# Share of Ga replaced by In and the band gap of AlGa5N6 (P31m)

This section determines the share of Ga replaced by In at which the band gap of AlGa5N6 (P31m) reaches 1.7 eV, within 0.1 eV. The question is answered by calculations with mBJ in VASP. The calculations rest on crystal structures obtained beforehand by relaxation with r2SCAN. Only the settings 0, 20, 60, 80 and 100 % are accessible to calculation.

A first calculation is carried out at 60 % and returns 2.0 eV. This value is too high, and a single run does not indicate in which direction to proceed. A second run is therefore made at 100 %, giving 1.3 eV. A straight line through the last two runs reaches the target at about 77 %. The nearest available setting is 80 %, which gives 1.7 eV. This value lies within the tolerance, and the search concludes.